The question is at which biaxial strain in the (001) plane the strain normal to the plane of Ga8In2Sb5As5 (Cm) reaches -0.600 %, within 0.100 %. I answer it with PET-OMat-S calculations in UPET. The available runs cover -2, -1, +1 and +2 %, with nothing in between.

The first run, at +2 %, gives -1.274 %. So far the value comes out too low. I choose +1 % next because a crystal that is stretched in a plane usually gets thinner across it, and it gives -0.659 %. This lies within the tolerance, so I stop the search.